Among 9 crystals of space group F-43m, we search for one whose elastic constant C11 equals 233 GPa to within 9 GPa. Each candidate is calculated in turn with PBE in VASP 6.6.1.

Earlier calculations give the volume per atom of each candidate, as listed in the following table.

```
candidate,volume per atom (Å³)
Sc2AlAg,19.87
Mg4SiSnO8,10.71
Li2InTl,21.60
HfSiO4,23.35
CsRbSnBr6,38.25
HfGeO4,26.10
TaMnAlNi,13.39
KAgGeF6,17.46
TaMnAlRh,14.14
```

Among crystals of space group F-43m, a larger volume per atom has mostly gone together with a lower elastic constant C11 in earlier results, and the search makes use of this. Starting with HfGeO4, we obtain an elastic constant C11 of 112 GPa. Being below the target, this result leads us to KAgGeF6, which has a smaller volume per atom of 17.46 Å³. The calculation returns 59 GPa. The value for KAgGeF6 went away from the target rather than toward it. Clearly the volume per atom is not the whole story, and the search continues. Being below the target, this result leads us to Mg4SiSnO8, which has a smaller volume per atom of 10.71 Å³. The calculation returns 228 GPa. Since this result falls within the tolerance, this is the crystal that was sought, found after three runs.